We seek, among 13 crystals that contain lead, a crystal whose mean nearest-neighbour distance is 2.992 Å, to within 0.040 Å. Candidates are calculated one after another with PBE in VASP. The table below lists the mean atomic masses of the candidates, which are already known.

\begin{tabular}{lr}
\hline
candidate & mean atomic mass (u) \\
\hline
PtPbF6 (R-3m) & 64.53 \\
FePbO2 (P4/mmm) & 73.76 \\
SnPbTeSe (R3m) & 133.12 \\
BaNbCrPbO6 (F-43m) & 58.54 \\
CdPb5Se2S4 (C2/m) & 119.55 \\
RuPb2O4 (I4/mmm) & 82.78 \\
BaZr2PbO6 (P4/mmm) & 62.30 \\
SnPb2Se2S (P3m1) & 120.52 \\
Pb2TeSe (P4/mmm) & 155.24 \\
Pb5SeS4 (C2/m) & 124.32 \\
SrNbCrPbO6 (F-43m) & 53.57 \\
AgPb4Se4S4 (R3m) & 106.21 \\
TaFePb2S6 (Fm-3m) & 84.36 \\
\hline
\end{tabular}

Earlier work on crystals that contain lead shows a common tendency. Those with the higher mean atomic mass mostly also have the larger mean nearest-neighbour distance. The next candidate is chosen with this in mind. We begin with AgPb4Se4S4, which gives 2.671 Å. The result falls short of the target. We therefore turn to SnPbTeSe, whose mean atomic mass of 133.12 u is higher. Its value is 3.099 Å. The last two results define a straight line. It reaches the target at a mean atomic mass of roughly 126.39 u, so Pb5SeS4, at 124.32 u, is next. Its value is 3.005 Å. The result falls within the tolerance around the target. This crystal is therefore the one looked for, found after three runs.